Question: what biaxial strain in the (001) plane gives Si5Ge3 (Pmm2) a band gap of 0.15 eV, within 0.02 eV? The runs below use revPBE as implemented in PySCF. All calculations start from structures relaxed with PBEsol. Available settings: 0, +1, +2 and +3 %. Calculations at other settings are not possible.

Run one, at 0 %: 0.46 eV. My first run used the setting at one end of the range, and its result came out too high. That leaves only settings on one side, so I ran +1 % next, which gives 0.33 eV.

A linear estimate from the two latest runs gives about +2.4 %. The closest setting I can use is +2 %. It gives 0.16 eV. It matches the target of 0.15 eV within the tolerance. Search complete.